## The biaxial strain in the (010) plane at which Ga3AlN4 (Cm) reaches a given volume per atom

The question here is what biaxial strain in the (010) plane brings the volume per atom of Ga3AlN4 (Cm) to 11.180 Å³, within 0.020 Å³. Runs with PBE in Quantum ESPRESSO 7.5 are used to find it. Calculations exist at -3, -2, -1 and 0 %. Settings in between were not run.

The search starts at 0 %, where the result is 11.476 Å³. The current value is too high, and stretching a crystal usually gives it more volume. The search therefore moves to -2 %, which gives 11.169 Å³. The result is within the tolerance, so the search stops here. Interpolated between the runs, the point where the value is exactly 11.180 Å³ lies at about -1.93 %.